The pressure needed for a given lattice parameter a of Zn5Se2S3 (R3m)

Here I looked for the pressure that gives Zn5Se2S3 (R3m) a lattice parameter a of 3.885 Å, allowing a deviation of 0.002 Å. All runs used Stillinger-Weber in LAMMPS. Keep in mind that we can only run the calculations at 0, 1, 2 and 3 GPa, so the answer has to be one of those settings.

At 0 GPa, the starting point, the result is 3.902 Å. The current result is too high, and pressure usually shortens the lattice parameters. Putting those two together, the next setting to try was 1 GPa. It gave 3.885 Å. That is within the tolerance, so the search stops here.